Which of 14 crystals that contain oxygen has a band gap of 1.92 eV, within 0.20 eV? The band gap is calculated for one candidate at a time with r2SCAN+D3(BJ) in GPAW. The structures used here are those obtained from an earlier relaxation with PBEsol.

For all candidates, the mean atomic mass is available in advance, as follows.

```
candidate    structure  mean atomic mass (u)
SiO2            P6_222                  20.0
Cu3AgO2           R-3m                  55.1
LaAs3O8             Cm                  41.0
BaO           P6_3/mmc                  76.7
Mg2SnO4         spinel                  33.0
AlCuO2            R-3m                  30.6
SiO2            rutile                  20.0
Li2CO3            C2/m                  12.3
Li2GeO3         Cmc2_1                  22.4
ZnO        zinc blende                  40.7
BaO2            I4/mmm                  56.4
ZnCdSn2O6           R3                  51.1
Ba4S3O           Pm-3m                  82.7
Cu8SO3           P-42m                  49.0
```

In earlier results for crystals that contain oxygen, the mean atomic mass and the band gap mostly move in opposite directions, so that a higher mean atomic mass tends to accompany a smaller band gap. This informs the choice of candidate. Calculation begins with BaO, which gives 2.57 eV. Since the value exceeds the target, the next candidate has a higher mean atomic mass. This is Ba4S3O (82.7 u), which yields 1.80 eV. This crystal therefore meets the requirement, and the search concludes after two runs.